**Which of the aluminium-doped crystals that contain oxygen has the wanted change in volume per atom**

So here's the problem: of 9 aluminium-doped crystals that contain oxygen, which one has a change in volume per atom of -0.51 %, to within 0.07 %? We'll compute the change in volume per atom one candidate at a time, with MACE-MPA-0 in MACE.

We can start from what earlier calculations tell us, namely the distance to the site's neighbours of each candidate:

```
candidate   crystal structure                                                             defect  mean distance to neighbours (Å)
Mg3CdO4                 P-4m2                                         Al-doped, cell of 32 atoms                            1.819
V2Zn3O8                  Cmce                                         Al-doped, cell of 26 atoms                            1.960
Mg2ZnCdO4                Amm2                                         Al-doped, cell of 32 atoms                            1.826
TiNiO3                    R-3                                         Al-doped, cell of 40 atoms                            1.967
SnSiO4                   Cmmm  Al-doped, +1% biaxial strain in the (001) plane, cell of 24 atoms                            1.953
ZrHfGe2O8                 I-4                                         Al-doped, cell of 24 atoms                            1.818
MgZn3Cd2O6               P3m1                                         Al-doped, cell of 36 atoms                            1.825
Mg2Zn3O5                  R3m                                         Al-doped, cell of 30 atoms                            1.813
ZnCdSn2O6                  R3                                         Al-doped, cell of 40 atoms                            1.936
```

Earlier results for aluminium-doped crystals that contain oxygen show that those with a larger distance to the site's neighbours mostly have a smaller change in volume per atom. That gives us a way to choose the next candidate.

Let's begin with Al-doped Mg3CdO4. Its change in volume per atom is -0.36 %. The result is above the target, so we pick a crystal with a larger distance to the site's neighbours, namely Al-doped Mg2ZnCdO4 at 1.826 Å, and get -0.54 %. This is close enough to the target of -0.51 %, so the search can stop with this crystal.